We are given 12 films with (110) faces. We look for one whose ionisation energy equals 6.537 eV to within 0.090 eV. Each candidate is calculated separately with HSE06 in VASP 6.6.1. The geometries used here come from an earlier relaxation with LDA.

We already know the band gap for every candidate from earlier calculations. They are collected in the following table.

```
candidate         crystal structure                     film  band gap (eV)
BeSe(110)               zinc blende                    3.6 Å            4.4
In3Sb2As(110)                     –  14 Å, As at the surface            1.1
AlP(110)                zinc blende                    3.8 Å            3.1
ZnSe(110)               zinc blende                   11.8 Å            3.0
GaSb(110)               zinc blende                    8.6 Å            1.2
GaAs(110)                      Pa-3                   12.2 Å            0.8
Zn2Ge2BiAs3(110)                  –   8 Å, Bi at the surface            0.6
Cs2NaScF6(110)                Fm-3m                   12.1 Å            7.8
CdO(110)                zinc blende                   10.6 Å            1.5
InCuTe2(110)                  I-42d                    4.3 Å            1.8
ScAlN2(110)                  P4/mmm                    8.5 Å            2.6
GaCuSe2(110)                  I-42d                    7.8 Å            2.2
```

Earlier results for films with (110) faces show a trend. Those with a larger band gap mostly have a higher ionisation energy. We use this to guide the choice.

A first calculation for Zn2Ge2BiAs3(110) yields an ionisation energy of 4.654 eV.

We are below the target. We therefore move to a larger band gap. The candidate AlP(110) has 3.1 eV and gives 6.558 eV.

That completes the search. The answer is AlP(110), at 6.558 eV, after two runs.